Adjusting pressure to reach a chosen volume per atom in ZrHf2O6 (Immm)

Aim: find the pressure at which the volume per atom of ZrHf2O6 (Immm) reaches 10.54 Å³, within 0.02 Å³. Calculations with PBEsol in VASP answer this. Calculations can be done at 0, 3, 6 and 9 GPa and at no other setting.

The search starts at 0 GPa. The result is 10.64 Å³. The value so far is too high. Since pressure lowers the volume per atom, the next setting is 6 GPa. It gives 10.42 Å³. A straight line through the last two runs reaches the target at about 2.7 GPa. The nearest available setting is 3 GPa. It gives 10.53 Å³. This lies within the tolerance. The search is complete after three runs.

The table lists all runs in the order in which they were made.

```
pressure (GPa)	volume per atom (Å³)
0	10.64
6	10.42
3	10.53
```